Search among crystals that contain oxygen for a target maximum atomic spin moment

Candidates are taken from 8 crystals that contain oxygen and calculated one by one with VASP 6.6.1 at the r2SCAN level, until one has a maximum atomic spin moment within 0.020 μB of 0.444 μB. The calculations use structures previously relaxed with rev-vdW-DF2. The table lists the density of states near the Fermi level of every candidate, taken from earlier calculations.

| candidate | DOS within 0.2 eV of the Fermi level (states/eV per atom) |
|---|---|
| Cr2SnPbO6 (P4mm) | 0.34 |
| Cr2GePbO6 (P4mm) | 0.36 |
| CoIrBi2O6 (P4mm) | 0.39 |
| Cr2SiPbO6 (P4mm) | 0.32 |
| CoIrAs2O6 (P4mm) | 0.27 |
| CuGeSn2O4 (Cm) | 0.26 |
| CoIrSb2O6 (P4mm) | 0.54 |
| CoRuSb2O6 (P4mm) | 0.46 |

Trend used for selection, valid for crystals that contain oxygen: a higher density of states near the Fermi level usually goes with a larger maximum atomic spin moment, according to earlier results.

The first candidate is CoIrSb2O6. Its maximum atomic spin moment is 2.702 μB. The result exceeds the target. The next choice, CuGeSn2O4, has a lower density of states near the Fermi level of 0.26 states/eV per atom and gives 0.441 μB. The crystal sought has been found, after two runs.